Finding a crystal with a target mean nearest-neighbour distance among crystals that contain tungsten

This search targets a mean nearest-neighbour distance of 2.44 Å (within 0.01 Å) among 11 crystals that contain tungsten. I calculate candidates one by one with r2SCAN+D3(BJ) in GPAW 26.7.0.

Each candidate's mean atomic mass is known in advance, as listed in the following table.

| candidate | structure | mean atomic mass (u) |
|---|---|---|
| PtWTe4 | P2_1/m | 148.2 |
| WSe2 | P6_3/mmc | 113.9 |
| W4TeSe4S3 | P3m1 | 106.3 |
| NbW3Se8 | Pmm2 | 106.3 |
| WMoTe2Se2 | Pmn2_1 | 115.5 |
| NbW2MoS8 | P3m1 | 67.8 |
| NbW3SeS7 | P3m1 | 79.0 |
| WTeSe | P-3m1 | 130.1 |
| W2TeSe3 | P3m1 | 122.0 |
| TaWS4 | P-3m1 | 82.2 |
| NbW2MoTe3S5 | Pm | 91.6 |

I guide the selection by a trend seen in earlier results for crystals that contain tungsten: a higher mean atomic mass mostly comes with a larger mean nearest-neighbour distance.

A first calculation for W2TeSe3 yields 2.56 Å. The value lies above the target, so I select NbW2MoTe3S5, with a lower mean atomic mass of 91.6 u. I find 2.49 Å. A straight line through the last two results puts the target at a mean atomic mass of about 69.9 u. Of the remaining candidates, NbW2MoS8 (67.8 u) comes closest and gives 2.42 Å. Drawing a straight line through the two most recent results, I place the target at a mean atomic mass of about 74.6 u. Among those left, NbW3SeS7 (79.0 u) lies nearest and gives 2.43 Å. I therefore take this crystal as the one I was looking for, since its result meets the target within the tolerance. In total I made four runs.